The question was which of these 11 crystals of space group Pmm2 that contain silicon reaches a density of 5.2 g/cm³, give or take 0.2 g/cm³. I worked through them one by one with PBEsol in the unnamed plane-wave code.

For guidance I used the known mean atomic mass of each candidate, given in this table.

| candidate | mean atomic mass (u) |
|---|---|
| ZrHf2NbSi4 | 81.68 |
| NbWSiGe | 94.37 |
| Hf2Ti5NbSi8 | 57.12 |
| TiWSiC | 67.95 |
| Si5Pb3 | 95.25 |
| TiCoIrRuSi8 | 52.06 |
| Hf3SiGe2Sn2O16 | 50.09 |
| ZrHf2VSi4 | 76.44 |
| TaWSiC | 101.22 |
| Ti2VMoSi4 | 44.37 |
| ZrHf2TaSi4 | 92.69 |

Among crystals of space group Pmm2 that contain silicon, a higher mean atomic mass has mostly gone with a higher density in earlier results. I let that steer which candidate to try.

For ZrHf2NbSi4, my first calculation, I got 8.0 g/cm³. Too high. Next I took Hf2Ti5NbSi8, whose mean atomic mass is lower (57.12 u), and got 6.2 g/cm³. The result exceeded the target, and a candidate with a lower mean atomic mass was chosen, Hf3SiGe2Sn2O16 at 50.09 u. This gave 7.5 g/cm³. Hf3SiGe2Sn2O16 went the wrong way, contrary to what I expected from its mean atomic mass. So mean atomic mass is only part of the picture, and I continued. Since the result was too high, the search moved to Ti2VMoSi4, a crystal with a lower mean atomic mass of 44.37 u. Its value was 5.2 g/cm³. So this is the crystal I was looking for, and I stopped after four runs.